To find the pressure at which Ta5MoC6 (C2/m) has a lattice parameter c of 5.3643 Å (within 0.0040 Å), I ran LDA calculations in SIESTA. Only 0, 5, 10 and 20 GPa are available as settings for the runs.

A first calculation at 0 GPa returns 5.3908 Å.

So far the value is too high. The next setting follows from the fact that pressure usually shortens the lattice parameters, which points to 5 GPa. Its result is 5.3667 Å.

With this result inside the tolerance, the search is complete after two runs.